### Search over biaxial strain in its plane for a target film height in VWSe4 (single layer)

We looked for the biaxial strain in its plane at which VWSe4 (single layer) has a film height of 3.218 Å, to within 0.004 Å, using PBEsol in VASP. Runs were only possible at 0, +1, +2 and +4 %.

At 0 %, the first calculation gave 3.264 Å. After the first run at the end of the range gave too high a value, the only settings left were on one side of it. We ran +2 % next. The result was 3.216 Å. This was within the tolerance, so the search ended after two runs.